This entry searches 11 crystals that contain zirconium for a maximum zone-centre phonon frequency without LO shift of 412.44 cm⁻¹, within 10.00 cm⁻¹. Each candidate is calculated in turn with PET-OMat-S in UPET. For each candidate, the bulk modulus is known from earlier calculations. The values follow.

```
candidate	structure	bulk modulus (GPa)
ZrHfTi2Mo8	P3m1	188.19
Zr4CN3	C2/m	232.47
ZrNb2	cubic Laves	131.25
Zr2HfCN2	C2/m	232.60
Zr2HfMoSi4	Pm	153.55
Zr6CN5	P2/m	232.76
Mg4ZrSi2SnN8	P1	138.90
ZrCo3P2	P6/mmm	197.99
Zr2Hf3CrN6	P2/m	247.12
ZrTaSiGe	Pmn2_1	101.66
Zr3MoSi4	Pm	151.88
```

Among crystals that contain zirconium, those with a higher bulk modulus mostly have a higher maximum zone-centre phonon frequency without LO shift. The search uses this as a guide.

1. The first run is for Zr6CN5. Its maximum zone-centre phonon frequency without LO shift is 577.54 cm⁻¹.
2. The result is above the target. The next candidate should have a lower bulk modulus. ZrHfTi2Mo8, at 188.19 GPa, gives 325.38 cm⁻¹.
3. A linear estimate from the last two results gives a bulk modulus of about 203.58 GPa. The closest remaining candidate is ZrCo3P2, at 197.99 GPa. The result is 409.79 cm⁻¹.

ZrCo3P2 gives 409.79 cm⁻¹, which matches 412.44 cm⁻¹ within the tolerance. The search used three runs.